For Pd (fcc), the pressure is varied until the elastic constant C12 is within 1.00 GPa of 217.90 GPa. All runs use PET-OMAD-S in UPET 0.3.1. Runs exist for 0, 2, 4, 6 and 8 GPa only. Other settings are not covered.

The search starts at 0 GPa, which gives 198.90 GPa. 2 GPa is run second. The first run used an extreme setting and gave too low a value, which leaves only settings on one side. The value for 2 GPa is 206.57 GPa. The change was in the right direction but short of the target. At 4 GPa, the result is 209.40 GPa. A linear estimate based on the last two runs gives 10.0 GPa. The closest available setting is 8 GPa. It yields 218.59 GPa. The result matches 217.90 GPa within the tolerance. The search ends after four runs.

The runs described above are listed below in the order in which they were made.

| pressure (GPa) | C12 (GPa) |
|---|---|
| 0 | 198.90 |
| 2 | 206.57 |
| 4 | 209.40 |
| 8 | 218.59 |